# Screening crystals of space group P1 for a target mean nearest-neighbour distance

Question: which of 14 crystals of space group P1 has a mean nearest-neighbour distance of 1.88 Å, within 0.04 Å? The mean nearest-neighbour distance is calculated with PBEsol in VASP 6.6.1, one candidate at a time.

Below, the mean atomic mass of each candidate, known in advance.

| candidate | mean atomic mass (u) |
|---|---|
| TaNbP2 | 83.95 |
| Cd4Si2GeSnN8 | 50.58 |
| Ga6AsP3N2 | 51.18 |
| Cs3P2Br4Cl5 | 68.40 |
| Al5Ga3In4As6P6 | 59.95 |
| Si2AsP3O14 | 22.40 |
| ScAl4GaIn2O12 | 32.21 |
| Zr3HfS8 | 59.05 |
| Al2Ga4As3P3 | 54.21 |
| HfSnSe2S2 | 86.54 |
| ScAl6GaN8 | 24.29 |
| BPO4 | 17.63 |
| Ta3Nb3P2N4 | 78.30 |
| Sc2Al4GaInO12 | 28.72 |

Since a higher mean atomic mass has mostly meant a larger mean nearest-neighbour distance for crystals of space group P1 in earlier results, the next candidate is picked by its mean atomic mass.

The search starts with BPO4, which gives 1.46 Å.

To go up, the next choice is Ga6AsP3N2, whose mean atomic mass of 51.18 u is higher. It gives 2.10 Å.

From the last two results, a straight line points to a mean atomic mass near 39.65 u. ScAl4GaIn2O12 is nearest among those left, with 32.21 u, and gives 1.83 Å.

Since the result falls short of the target, the next candidate is chosen with a higher mean atomic mass. This is Cd4Si2GeSnN8, with a mean atomic mass of 50.58 u, and its calculation yields 1.91 Å.

With 1.91 Å, Cd4Si2GeSnN8 meets the target of 1.88 Å after four runs.